Using PBEsol in VASP, we calculate the formation energy of 11 crystals that contain bismuth one at a time until one comes to -1.6360 eV/atom, within 0.1000 eV/atom.

From earlier calculations, the candidates have these values of volume per atom:

```
candidate          volume per atom (Å³)
AlInBi2 (P3m1)                     34.9
Na2BiSbO6 (R3)                     12.5
Mg2Bi2O7 (C2/m)                    14.8
Cu4BiAs (P4mm)                     15.5
Ga4BiSb3 (Pmm2)                    29.3
LaAl2BiO6 (I-42m)                  10.7
VPb2BiO6 (Pmm2)                    16.0
Ba2ScBiO6 (R-3)                    14.6
Cu3BiO4 (I-42m)                    11.5
BaCaMg4Bi4 (P2/m)                  31.4
LaGe2BiO6 (R-3m)                   18.7
```

Among crystals that contain bismuth, a larger volume per atom has mostly gone together with a higher formation energy in earlier results, and we use this to choose. We start with LaAl2BiO6, whose formation energy comes out as -2.8222 eV/atom. The result lies below the target. We therefore move to LaGe2BiO6, with a larger volume per atom of 18.7 Å³, and obtain -1.6040 eV/atom. This result is within the tolerance of the target value, so the search stops, having needed two runs.